We search 12 crystals that contain niobium for one with an effective electron mass of 0.33 mₑ to within 0.06 mₑ, running PBEsol calculations in VASP 6.6.1 one candidate at a time. Here is the band gap of each candidate, as found in earlier calculations.

```
candidate	structure	band gap (eV)
NbPO5	Pnma	2.36
Sr2NbSbO6	Pmm2	0.50
RbLiNb2O6	R32	1.74
Ba2NbBiO6	I4/m	2.19
K2NbBiO6	Fm-3m	0.46
Li4TaNb2BiO12	R3	1.95
NbAsO5	P4/nmm	3.32
LaNbPb2O6	Pmm2	1.79
Nb4Fe4Sb3As	P-43m	0.47
TaNbZnO6	P4_2nm	2.50
CaLi2Nb2O7	Cmcm	2.00
CaTaNbO6	F-43m	1.75
```

We let earlier results for crystals that contain niobium guide the choice. In those, the ones with a larger band gap mostly have a larger effective electron mass. We start with NbPO5, whose effective electron mass comes out as 0.81 mₑ. Too high. We move to RbLiNb2O6, whose band gap is smaller at 1.74 eV, and get 0.46 mₑ. We need to come down, so we try a smaller band gap: Sr2NbSbO6 at 0.50 eV, which gives 1.88 mₑ. With Sr2NbSbO6, the result went the wrong way, so the band gap clearly is not the whole story. We keep searching. With the result above the target, the next choice is K2NbBiO6, which has a smaller band gap of 0.46 eV. Its result is 0.25 mₑ. With the result below the target, the next choice is Nb4Fe4Sb3As, which has a larger band gap of 0.47 eV. Its result is 0.28 mₑ. This crystal is the one we were looking for, and the search stops here.